At which pressure does Cr2Al (I4/mmm) attain a density of 6.058 g/cm³, within 0.008 g/cm³? HSE06 calculations in the unnamed plane-wave code address this. Within this study, simulations are restricted to 0, 2, 4 and 6 GPa.

Initially, at 2 GPa, the value is 6.000 g/cm³. Physical reasoning sets the next step: pressure raises the density. As the value is too low, the search continues at 6 GPa and obtains 6.110 g/cm³. Following a straight line through the latest pair of runs points to roughly 4.1 GPa. The calculation at 4 GPa returns 6.056 g/cm³. This value is within the tolerance, and the search stops here after three runs.